Which strain along [0001] under uniaxial stress gives TiSiC2 (R3m) the desired volume per atom

We seek the strain along [0001] under uniaxial stress that brings the volume per atom of TiSiC2 (R3m) to 11.518 Å³. The tolerance is 0.010 Å³. Calculations use LDA in CP2K. Calculations are available only at 0, +1.2, +2.4 and +3.6 %.

A first run at 0 % yields 11.281 Å³. Because stretching a crystal usually gives it more volume, a result that is too low points to +2.4 %. That setting gives 11.439 Å³. The last two runs suggest, by a straight line, about +3.6 %. The closest setting we can use is +3.6 %. It yields 11.523 Å³. It matches the target of 11.518 Å³ within the tolerance. No further runs are needed.